The task is to find, among 13 crystals of two elements, one whose transverse speed of sound equals 1.3 km/s within 0.1 km/s. Each candidate is calculated in turn with SevenNet at the SevenNet-l3i5 level. The mean nearest-neighbour distance of each candidate is known from earlier calculations and is listed in the following table.

```
candidate           mean nearest-neighbour distance (Å)
InP (wurtzite)                                     2.58
Si7Ge3 (Cm)                                        2.38
CrNi3 (P-6m2)                                      2.49
Hf2Ag (Cmmm)                                       3.06
SiGe (zinc blende)                                 2.42
CdS (wurtzite)                                     2.57
V3Rh5 (Amm2)                                       2.62
AlPt2 (P6_3/mmc)                                   2.59
AgMo (WC type)                                     2.78
Si7Sn9 (P3m1)                                      2.61
IrRu11 (Pmm2)                                      2.67
LuN (rock salt)                                    2.38
Ni2Pd (CdI2 type)                                  2.52
```

For crystals of two elements, a lower transverse speed of sound has mostly been found together with a larger mean nearest-neighbour distance in earlier results, and candidates are chosen on this basis. The search is begun with AgMo, for which 1.9 km/s is obtained. The value exceeds the target. Next, Hf2Ag is chosen for its larger mean nearest-neighbour distance (3.06 Å), and 1.3 km/s is obtained. This is the crystal that was sought, and the search ends after two runs.